The question is simple: for which number of layers does the band gap of SnSeS (P3m1) come to 0.847 eV, within a margin of 0.020 eV? Calculations with LDA in GPAW supply the answer. The choice is limited, as the calculations can be carried out only at 1, 2, 3 and 4 layers.

Starting at 3 layers, we obtain 0.585 eV. This is below the target, but one run alone cannot say in which direction to move. A second run at 4 layers gives 0.531 eV. The step took us in the wrong direction. Going the other way, to 2 layers, yields 0.692 eV. Since the last step helped but did not reach the target, the following run is further along, at 1 layer, with a result of 0.856 eV. Close enough to the target of 0.847 eV, that result ends the search.